The question was which of 15 crystals of space group Cmc2_1 has a maximum zone-centre phonon frequency without LO shift of 377.24 cm⁻¹, within 30.00 cm⁻¹. We calculated the maximum zone-centre phonon frequency without LO shift for one candidate at a time with MACE-MPA-0 in MACE.

Earlier calculations had given the mean nearest-neighbour distance for every candidate, as shown in the following table.

```
candidate  mean nearest-neighbour distance (Å)
ZnGeO2                                  1.9235
LaTaSe4                                 2.6280
ZrTa3Si4                                2.5076
TaTlO4                                  2.0644
ZrW3Si4                                 2.4974
Ti2N2O                                  1.8738
Li2PbO3                                 1.9987
Mg3Hf2O7                                2.0503
MgHg2O3                                 2.0817
RbKTe3                                  3.1893
RuMo2N3                                 2.1234
BaCa2Sb2                                3.2212
La2TiGeO7                               1.9567
MoAsP                                   2.3437
Ba2PbAs2                                3.0553
```

Among crystals of space group Cmc2_1, a larger mean nearest-neighbour distance had mostly gone with a lower maximum zone-centre phonon frequency without LO shift in earlier results, and we chose candidates accordingly. A first calculation for ZnGeO2 gave 520.80 cm⁻¹. The value was above the target. We moved to a larger mean nearest-neighbour distance and took MgHg2O3 (2.0817 Å), which gave 506.20 cm⁻¹. Since the result was too high, we chose MoAsP, with a larger mean nearest-neighbour distance (2.3437 Å). Its result was 370.52 cm⁻¹. That matched the target of 377.24 cm⁻¹, and no further crystals were checked.